I tried to determine the biaxial strain in the (001) plane at which ZrZnAgC2 (I-4m2) reaches a mean nearest-neighbour distance of 2.1185 Å, allowing a deviation of 0.0006 Å. All runs were done with r2SCAN in the unnamed code. My calculations are limited to the settings -2.4, -1.6, -0.8 and 0 %.

I began with a run at 0 %, which gave 2.1218 Å. Because stretching a crystal usually moves its atoms apart, and my value was too high, I tried -1.6 % next and obtained 2.1144 Å. I drew a straight line through my last two results, which crosses the target near -0.71 %. The nearest setting available was -0.8 %, giving 2.1181 Å. Because this result is within the tolerance of the target, I did not need any further runs.